## Determination of the pressure at which MgZnPI (P3m1) attains a target lattice parameter c

We searched for the pressure that brought the lattice parameter c of MgZnPI (P3m1) to 6.990 Å, within 0.040 Å, using PBE calculations performed with GPAW. The grid of settings comprised 0, 2, 4 and 8 GPa only.

A first calculation was made at 4 GPa and gave 6.798 Å.

The value obtained so far was too low. Since pressure usually shortens the lattice parameters, the next run used 2 GPa, which gave 6.986 Å.

The value was within the tolerance, and the search was complete after two runs.